## Finding the right Debye temperature among crystals that contain magnesium

Which of 8 crystals that contain magnesium has a Debye temperature of 487 K, to within 10 K? To find out, the Debye temperature is calculated for one candidate at a time with PET-OMat-S in UPET 0.3.1.

The volume per atom of every candidate is known from earlier calculations and is listed here.

```
candidate	structure	volume per atom (Å³)
MgTi2CoO6	R3	10.558
MgNi3C	Pm-3m	11.054
MgZnCd2Te3Se	Pmm2	32.325
Mg6AuSb	Amm2	22.148
Mg2Zn2TeS3	P3m1	23.967
Mg3Cd3TeS5	P3m1	26.086
Mg3Bi2	P-3m1	28.659
Y4MgScRu2	R-3m	22.809
```

Earlier results for crystals that contain magnesium show that those with a larger volume per atom mostly have a lower Debye temperature, which helps to guide the choice.

Beginning with Mg3Cd3TeS5, we obtain a Debye temperature of 239 K.

The result falls short, pointing to a crystal with a smaller volume per atom. We take MgNi3C, at 11.054 Å³, and obtain 487 K.

With that result, the search has found its crystal, after two runs.